Calculations with PBE in the unnamed plane-wave code are used to find which of 10 crystals of space group P2/m has a shear modulus of 99.6 GPa to within 4.0 GPa, treating one candidate at a time. For each candidate, the volume per atom has already been calculated. The values are as follows.

```
candidate  volume per atom (Å³)
ScAlIn2N4                11.537
SiGe2SnO8                 9.976
Sc5InN6                  11.742
ZrHf3O8                  12.908
Y4P3F3                   22.192
Mg3HgO4                  11.153
Si3SnO8                   9.088
TaVW2                    15.939
Ge4Te2SeS                24.196
HfW3O8                   11.753
```

Earlier results show a trend for crystals of space group P2/m: those with a larger volume per atom mostly have a lower shear modulus. Candidates are chosen with this in mind.

1. The first crystal taken up is ScAlIn2N4, and its shear modulus is found to be 106.2 GPa.
2. As the value is too high, a candidate with a larger volume per atom is selected, namely ZrHf3O8, with 12.908 Å³. Its result is 98.8 GPa.

The crystal thus meets the target of 99.6 GPa, and the search concludes.